Searching crystals that contain manganese for a chosen density

The goal was to find, among 13 crystals that contain manganese, a crystal with a density of 5.210 g/cm³, give or take 0.300 g/cm³. Candidates were calculated one by one with PBEsol in GPAW.

The known mean atomic mass of the candidates is shown in the following table.

```
candidate	mean atomic mass (u)
MnCu2SnTe4 (I-42m)	101
Mn3Al6CoCu2 (P4/mmm)	43
MnSe (zinc blende)	67
MnAgF4 (P-43m)	40
MnNi6Sn (P4/mmm)	66
MnCoNi2 (F-43m)	58
SrMnTeO6 (P312)	41
Mn2PdPt (F-43m)	103
NbMnP (Pnma)	60
Mn2PI (P3m1)	67
MgMn2Co (F-43m)	48
CaMnSi (P4/nmm)	41
MnCo3Sn3Pb (R3)	99
```

For crystals that contain manganese, earlier results suggested that a higher mean atomic mass usually meant a higher density, so the search followed that lead.

First came MnAgF4, and its density turned out to be 3.788 g/cm³. The value was too low, pointing to a higher mean atomic mass. The next candidate, MgMn2Co with 48 u, gave 6.160 g/cm³. Fitting a straight line to the two latest results gave a mean atomic mass of about 45 u. The nearest remaining candidate, Mn3Al6CoCu2 with 43 u, yielded 5.665 g/cm³. Since the value was above the target, SrMnTeO6 was tried next, with a lower mean atomic mass of 41 u. The result was 5.049 g/cm³. This crystal met the target, and the search ended there.